Search over share of Si replaced by Ge for a target lattice parameter c of WSi2 (I4/mmm)

Calculations with r2SCAN+SOC, performed in the unnamed plane-wave code, were used to establish at which share of Si replaced by Ge the lattice parameter c of WSi2 (I4/mmm) came to 8.04 Å within a tolerance of 0.02 Å. Only the settings 0, 12.5, 62.5, 87.5 and 100 % were accessible to the calculations.

Starting at 12.5 %, the calculation gave a value of 7.84 Å.

This was lower than the target. A single result did not show in which direction to move, so the calculation was repeated at 0 %, which gave 7.80 Å.

Since the previous step moved away from the target, the setting was changed to 62.5 %, on the opposite side. The result was 8.04 Å.

This value satisfied the tolerance set for the target, and the search finished after three runs in total.